You want to know which of 9 crystals that contain arsenic comes to a band gap of 1.63 eV, give or take 0.08 eV. I work through them one at a time with r2SCANh in the unnamed plane-wave code. Before these calculations, PBE serves to relax the crystal structures. I start from the known mean atomic mass of the candidates, listed here.

```
candidate          mean atomic mass (u)
GaInAs2 (P-4m2)                      84
GaAlAs2 (Cm)                         62
AlGaAsP (Cm)                         51
AlIn3As2P2 (Amm2)                    73
Li2TaAsO6 (R-3)                      37
Al2AsP (P3m1)                        40
GaInAs2 (R3m)                        84
Al5GaAs3P3 (P31m)                    44
Al2Ga4As3P3 (Cm)                     54
```

Among crystals that contain arsenic, a higher mean atomic mass mostly goes with a smaller band gap, according to earlier results. That guides which candidate I try.

For Al2Ga4As3P3, the first candidate, the band gap comes out at 2.02 eV. That is too high, so I take a crystal with a higher mean atomic mass next: GaAlAs2, whose mean atomic mass is 62 u. It gives 1.75 eV. The value is too high. Next is AlIn3As2P2, with a higher mean atomic mass of 73 u, and it gives 1.33 eV. After three runs, the search ends without a match. The results so far and the rule behind the search point to a crystal with a mean atomic mass between 62 u and 73 u, but none of the untried candidates lies in that range. The closest value comes from GaAlAs2, at 1.75 eV.